Which of the crystals that contain lanthanum has the wanted band gap

Which of 11 crystals that contain lanthanum has a band gap of 3.1 eV, within 0.2 eV? We calculate the band gap one candidate at a time with PW91 in SIESTA. The structures were relaxed beforehand with PBE.

Each candidate's mean atomic mass is given here:

\begin{tabular}{lrr}
\hline
candidate & structure & mean atomic mass (u) \\
\hline
LaSc2AlO6 & R3 & 35 \\
RbLaZr2O6 & Amm2 & 50 \\
LaAgSO & P3m1 & 74 \\
LaLuAl2O6 & P-3m1 & 46 \\
BaCaLaAsO6 & F-43m & 49 \\
La2CoO4 & I4/mmm & 57 \\
LaLu2FeO6 & Amm2 & 64 \\
La2CoRuO6 & P2\_1/c & 53 \\
KLaSn2O6 & Amm2 & 51 \\
LaLuY2O6 & P3m1 & 59 \\
KNaLa2Sn4O12 & Pmm2 & 50 \\
\hline
\end{tabular}

In crystals that contain lanthanum, a smaller band gap mostly goes with a higher mean atomic mass, according to earlier results. This guides the search.

The search begins with BaCaLaAsO6. The result is 3.4 eV. Too high. Next is KLaSn2O6, whose mean atomic mass is higher, at 51 u. The result is 0.9 eV. The value is below the target. We move to a lower mean atomic mass and try RbLaZr2O6 (50 u), which gives 3.1 eV. This is the crystal we wanted. We stop here.